## Locating the biaxial strain in the (10-10) plane at which GaIn3Se4 (P3m1) attains a given density

The aim was to find the biaxial strain in the (10-10) plane for which GaIn3Se4 (P3m1) has a density of 5.18 g/cm³, to a tolerance of 0.02 g/cm³. Calculations were carried out with MACE-MPA-0+D3(BJ) in MACE. Runs are available at -2, -1, 0, +1 and +2 % and at no other settings.

We began at 0 %, which yielded 5.26 g/cm³. The current result was too high, and given that stretching a crystal usually lowers its density, the appropriate next setting was +2 %. This run returned 5.10 g/cm³. A linear estimate based on the last two runs places the target near +1.0 %. We therefore calculated at +1 %, the closest available setting, and obtained 5.18 g/cm³. With this value inside the tolerance, the search was concluded.